At which biaxial strain in its plane does the minimum direct gap of WS2 (single layer) reach 2.33 eV, within 0.03 eV? We answer this with PBEsol calculations in CP2K 2026.2. We can run calculations only at -2, -1, 0, +1 and +2 %.

We start at 0 % and obtain 2.00 eV. This is too low, and one run does not show which way to move, so the second run goes to +2 %. It gives 1.72 eV. From a linear estimate on the last two points, the target lies at about -2.4 %. The run at the nearest setting, -2 %, gives 2.33 eV. That is within the tolerance, which ends the search after three runs.